## Search for a target work function among films with (110) faces that contain ruthenium

Among 10 films with (110) faces that contain ruthenium, a crystal with a work function of 4.4 eV, within 0.1 eV, was sought by calculating the work function of one candidate after another with PBEsol in VASP 6.6.1.

The candidates and their mean nearest-neighbour distance, as known from earlier calculations, are set out below.

```
candidate      crystal structure    film  mean nearest-neighbour distance (Å)
NiRu(110)                 P4/mmm   7.3 Å                                2.476
TiRu2W(110)               P4/mmm  10.4 Å                                2.582
NiCu3Ru(110)                I4mm   5.3 Å                                2.460
ZnCoRuGe(110)              F-43m   4.1 Å                                2.481
HfRu(110)              CsCl type  18.1 Å                                2.727
MgZrInRu(110)               P4mm   9.3 Å                                2.731
AlRu(110)              CsCl type   6.3 Å                                2.556
NbAlCoRu(110)               P4mm   8.7 Å                                2.506
AgRu3(110)                P4/mmm   7.6 Å                                2.578
TaAlNiRu(110)               P4mm   4.2 Å                                2.477
```

Earlier results for films with (110) faces that contain ruthenium show that those with a larger mean nearest-neighbour distance mostly have a smaller work function, and this trend guided the choice.

The first candidate is NbAlCoRu(110), whose work function comes out as 4.6 eV. This is too high, so a crystal with a larger mean nearest-neighbour distance is taken next: TiRu2W(110), with a mean nearest-neighbour distance of 2.582 Å. It gives 4.7 eV. The result for TiRu2W(110) moved away from the target, contrary to the rule of thumb, which shows that the mean nearest-neighbour distance is not the only factor. Since the value exceeds the target, the next candidate is HfRu(110), whose mean nearest-neighbour distance is larger at 2.727 Å. Its result is 4.4 eV. This crystal is therefore the one that was sought, and the search ended there.